This search goes through 11 crystals that contain calcium to find one whose maximum zone-centre phonon frequency without LO shift is 244 cm⁻¹, within 20 cm⁻¹. Candidates are run one at a time with MACE-MPA-0 in MACE.

For each candidate, the mean nearest-neighbour distance is already available from earlier calculations. The values are as follows.

| candidate | structure | mean nearest-neighbour distance (Å) |
|---|---|---|
| Ca3AlN3 | P4/mmm | 2.12 |
| Ca2CdHgS4 | P3m1 | 2.64 |
| BaCa2Ru3O9 | P4/mmm | 2.13 |
| CaSc2Si2O8 | P-3c1 | 1.75 |
| CaSn2PbO6 | I-42m | 2.17 |
| Ca2Hf3PbO9 | P4/mmm | 2.22 |
| CaZn2CdO4 | P3m1 | 2.09 |
| Ca2LaRuO6 | R-3 | 2.10 |
| SrCaPI | Pmm2 | 2.89 |
| BaCaNb2O6 | Pmm2 | 2.16 |
| CaScSi | P4/nmm | 2.92 |

The search is guided by a trend seen in earlier results for crystals that contain calcium. Those with a larger mean nearest-neighbour distance mostly have a lower maximum zone-centre phonon frequency without LO shift. Our first calculation, for Ca2LaRuO6, gives a maximum zone-centre phonon frequency without LO shift of 663 cm⁻¹. Since the value is too high, we pick Ca2CdHgS4, whose mean nearest-neighbour distance is larger at 2.64 Å. The calculation gives 298 cm⁻¹. That is too high, so the next candidate has a larger mean nearest-neighbour distance: SrCaPI, with 2.89 Å. It gives 285 cm⁻¹. The result is above the target. We move to a crystal with a larger mean nearest-neighbour distance, CaScSi at 2.92 Å, and obtain 245 cm⁻¹. This crystal therefore meets the target of 244 cm⁻¹, and the search is complete after four runs.